Search among crystals that contain indium for a target band gap

Among 9 crystals that contain indium, the one with a band gap of 2.241 eV, within 0.100 eV, is sought. The band gap is calculated with revPBE+D3(BJ) in CP2K 2026.2 for one candidate at a time. Prior to these calculations, all structures were relaxed with r2SCAN.

Known values of the mean atomic mass for the candidates are collected in the table below.

| candidate | structure | mean atomic mass (u) |
|---|---|---|
| Al3InP2O10 | P1 | 26 |
| InN | zinc blende | 64 |
| AlGaInAs3 | Pm | 73 |
| AlInSe3 | Cm | 76 |
| AlInS3 | Cm | 48 |
| AlIn3P2O10 | P1 | 37 |
| In2PO5 | P-1 | 43 |
| AlInO3 | Cm | 38 |
| AlInPO5 | P1 | 32 |

Among crystals that contain indium, earlier results show that the band gap is mostly smaller where the mean atomic mass is higher. The candidates are chosen with this in mind.

For AlIn3P2O10, the first candidate, the calculated band gap is 2.530 eV. The last result exceeds the target. A candidate with a higher mean atomic mass is therefore calculated: In2PO5 (43 u), which yields 2.309 eV. The target is thereby met within the tolerance, and this crystal is taken as the one looked for.